This search looks for the share of Sb replaced by Cd at which the distance to the site's neighbours of Sb2S3 (sheet) comes to 2.6790 Å, within 0.0020 Å. Each run uses PBE in VASP 6.6.1. Only the values 0, 8.33, 12.5 and 25 % can be sampled in the calculations.

We start at 8.33 %. The result is 2.6977 Å. This is too high. One run does not show which way to go, so a second run is made at 12.5 %. It gives 2.6972 Å. Not far enough yet. Continuing in the same direction, the run at 25 % gives 2.6783 Å. This is within the tolerance of the target. The search ends here. By interpolation, the value would be exactly 2.6790 Å at about 24.54 %.